The question is which of 10 crystals of two elements has a bulk modulus of 128.6 GPa, within 8.0 GPa. The bulk modulus is calculated with MACE-MPA-0 in MACE, one candidate at a time. Previous calculations have already provided the volume per atom of all candidates, as shown here:

| candidate | volume per atom (Å³) |
|---|---|
| VCu3 (Pmmn) | 12.60 |
| Cu5Pt (P2/m) | 12.76 |
| TiMo (CsCl type) | 15.87 |
| CuMo (P4/mmm) | 13.90 |
| InTe (Pnnm) | 33.90 |
| CuIr (P-3m1) | 13.46 |
| NbRh3 (Cu3Au type) | 14.96 |
| BaB6 (Pm-3m) | 10.97 |
| ThAu (Cmcm) | 26.43 |
| InSe (Pnnm) | 28.76 |

For crystals of two elements, previous results suggest that the volume per atom and the bulk modulus tend to move in opposite directions. So a candidate with a larger volume per atom is likely to have a lower bulk modulus. First up is Cu5Pt, with a bulk modulus of 149.0 GPa. Too high. A larger volume per atom should help, so NbRh3 is next, with a volume per atom of 14.96 Å³, and it gives 264.9 GPa. The result for NbRh3 moved away from the target. The volume per atom is a guide here, not the whole story. To bring the value down, the next candidate needs a larger volume per atom. That is InSe, with 28.76 Å³, which gives 21.3 GPa. That is too low, so the next candidate should have a smaller volume per atom: TiMo, with 15.87 Å³. It gives 127.0 GPa. So this crystal is the one, found after four runs.